At which share of Sb replaced by As does GaAlSb2 (Cm) attain a mean nearest-neighbour distance of 2.51 Å within 0.01 Å? I address this question with PBE in the unnamed code. I could only run calculations at 0, 25, 50, 75 and 100 %, so the answer is restricted to these settings.

At 25 %, the first calculation yields 2.59 Å. The value lies above the target. With only one point I cannot tell the direction, so I try 50 % next and obtain 2.56 Å. From a linear estimate based on the last two runs, I expect the target near 92 %. I run the closest available setting, 100 %, and obtain 2.48 Å. Drawing a straight line through the two most recent results, I place the target at about 81 %. The calculation at 75 %, the closest setting available, yields 2.51 Å. The result agrees with 2.51 Å within the tolerance, which concluded the search. In total I made four runs.

Below, the runs appear in the order of their execution.

| share replaced (%) | mean nearest-neighbour distance (Å) |
|---|---|
| 25 | 2.59 |
| 50 | 2.56 |
| 100 | 2.48 |
| 75 | 2.51 |